Which of 14 crystals that contain tin has a formation energy of -0.193 eV/atom? A deviation of up to 0.030 eV/atom is accepted. The formation energy is computed with PET-OMat-S in UPET 0.3.1, for one crystal after another.

The table below gives the known mean nearest-neighbour distance of each candidate. The values are taken from earlier calculations.

| candidate | structure | mean nearest-neighbour distance (Å) |
|---|---|---|
| Hf2Fe4SnC | P4/mmm | 2.5400 |
| Ru3Sn2 | R-3m | 2.7361 |
| GeSnC12 | R3m | 1.6198 |
| ScHfSn | P4/nmm | 3.0092 |
| In2Ni3Sn2 | C2/m | 2.6180 |
| Si12Sn3C | P3m1 | 2.2682 |
| LaCeAl2Sn2 | P-6m2 | 2.8841 |
| Zr3Hf3AlSn | R-3 | 2.8391 |
| AuPd3Sn4 | C2/m | 2.7604 |
| FeAg2SnS4 | Fmm2 | 2.3831 |
| CdAuSn8 | C222 | 2.9388 |
| Ni5AuSn2 | Amm2 | 2.5983 |
| CaSnN2 | R-3m | 2.0547 |
| Si6Ge3Sn2C | P1 | 2.2418 |

Earlier results for crystals that contain tin show that those with a larger mean nearest-neighbour distance mostly have a lower formation energy. This guides the choice of candidates.

1. The search starts with Hf2Fe4SnC. The result is 0.371 eV/atom.
2. Since the value is too high, the next crystal needs a larger mean nearest-neighbour distance. ScHfSn has a mean nearest-neighbour distance of 3.0092 Å. Its calculated value is -0.492 eV/atom.
3. A linear estimate from the last two results points to a mean nearest-neighbour distance of about 2.8466 Å. The closest remaining candidate is Zr3Hf3AlSn, with 2.8391 Å. Its result is -0.242 eV/atom.
4. The last two results define a straight line in mean nearest-neighbour distance. This line meets the target near 2.8058 Å. AuPd3Sn4 is nearest to that, at 2.7604 Å, and gives -0.427 eV/atom.
5. The result for AuPd3Sn4 does not follow the rule of thumb. It lies further from the target. Other factors besides the mean nearest-neighbour distance matter. Since the value is too low, the next crystal needs a smaller mean nearest-neighbour distance. Ni5AuSn2 has a mean nearest-neighbour distance of 2.5983 Å. Its calculated value is -0.111 eV/atom.
6. Fitting a straight line to the last two results gives a mean nearest-neighbour distance of about 2.6404 Å. Of the candidates left, In2Ni3Sn2 is closest, with 2.6180 Å. It yields -0.199 eV/atom.

The sought crystal has been found. No further candidates are checked.